Selecting one of the crystals of space group R3m that contain sulfur by its minimum direct gap

Among 12 crystals of space group R3m that contain sulfur, we seek one whose minimum direct gap is 1.27 eV, to within 0.06 eV. Each candidate is calculated in turn with LDA, using GPAW 26.7.0.

We begin from the values of volume per atom found in earlier calculations, which are given for each candidate in the table.

| candidate | volume per atom (Å³) |
|---|---|
| InCdPS | 24.24 |
| ZnAlPS | 19.27 |
| MgPbS2 | 26.74 |
| BiSbTe2S | 28.63 |
| MoSeS | 17.91 |
| MgPbSeS | 22.19 |
| WSeS | 18.14 |
| ZnInPS | 21.77 |
| BiSbS3 | 23.55 |
| GaInS2 | 22.59 |
| Mg2TeS | 26.62 |
| ZnCdSeS | 22.57 |

The choice is guided by a tendency seen in earlier results for crystals of space group R3m that contain sulfur: a larger volume per atom mostly goes with a smaller minimum direct gap.

We begin with ZnAlPS, for which the calculation gives 1.95 eV. The value lies above the target, which points to a crystal with a larger volume per atom. For BiSbS3, with 23.55 Å³, the result is 0.15 eV. A straight line through the last two results puts the target at a volume per atom of about 20.89 Å³. Of the remaining candidates, ZnInPS comes nearest (21.77 Å³), and it gives 0.67 eV. The closest result of the search was 0.67 eV, obtained for ZnInPS. It does not complete the exercise, however. The rule applied throughout, combined with the results so far, confines the wanted volume per atom to the interval from 19.27 Å³ to 21.77 Å³, and no untried candidate has a value there. After three runs, the search is ended without a crystal being found.